Which of 9 crystals of space group C2 comes to a minimum direct gap of 7.123 eV, within 0.200 eV? Calculations with mBJ in VASP, made one candidate at a time, answer this. Before these calculations, I relaxed the crystal structures with PBEsol.

The mean atomic mass of each candidate is already known and is listed below.

```
candidate    mean atomic mass (u)
Cd6TeSe3S2                     92
Zn6TeSe3S2                     68
SiGe4Sn                        73
LuYSi2O7                       39
Hf2CO6                         52
MgHgAs2O7                      44
Al3InCd2Se8                    75
In2Cu2SeS3                     66
Hf2GeO6                        58
```

In earlier results for crystals of space group C2, those with a higher mean atomic mass mostly had a smaller minimum direct gap. I relied on this when choosing the next candidate. I began with SiGe4Sn, which gave 0.842 eV. As the result was below the target, the next candidate needed a lower mean atomic mass. LuYSi2O7, with 39 u, gave 7.234 eV. That places the crystal within the tolerance, and the search among the candidates ended there.